### The volume per atom of Ni3Si (Cu3Au type) as we varied the strain along [110] under uniaxial stress

We used Quantum ESPRESSO with PBEsol to work out which strain along [110] under uniaxial stress gave Ni3Si (Cu3Au type) a volume per atom of 10.291 Å³, allowing 0.005 Å³ either way. Only the settings -2.4, -1.6, -0.8 and 0 % are admissible for the calculations.

We started at 0 % and got 10.360 Å³. At this point the value was too high. We knew that stretching a crystal usually gives it more volume, so we moved to -1.6 %, which gave 10.293 Å³. That met the target. At -1.6 % we had 10.293 Å³, close enough to 10.291 Å³, after two runs.